**Density of Zr3Ag3Hg2 (Pmm2) as a function of pressure**

Zr3Ag3Hg2 (Pmm2): vary pressure until the density is 10.495 g/cm³ (tolerance 0.040 g/cm³). Calculated with PET-MAD-S 1.6 using UPET 0.3.1. Runs are available only at 0, 2, 4 and 8 GPa.

First run at 0 GPa gives 10.269 g/cm³.

Because pressure raises the density, a value that is too low calls for a step toward 4 GPa. Run at 4 GPa: 10.699 g/cm³.

Estimate by straight line: 2.1 GPa. Next run at 2 GPa: 10.492 g/cm³.

This is within the tolerance around the target of 10.495 g/cm³, so the search ends here after three runs.